Finding the biaxial strain in the (111) plane at which MnHg (CsCl type) reached a chosen strain normal to the plane

The aim of this part was to find the biaxial strain in the (111) plane at which the strain normal to the plane of MnHg (CsCl type) reached -1.257 %, within 0.200 %. To answer this, calculations were run with PBE in VASP 6.6.1. Calculations could be done only for the settings -3, -1.5, +1.5 and +3 %, and no values between or beyond these were available.

I started at -3 %, which gave 2.168 %. At this point the value was too high. From physics, a crystal that is stretched in a plane usually gets thinner across it. Following this, +1.5 % was run next and gave -0.746 %. Moving in the same direction, the next run was made at +3 %, further on than before. It gave -1.341 %. This was within the tolerance of the target, so the search ended.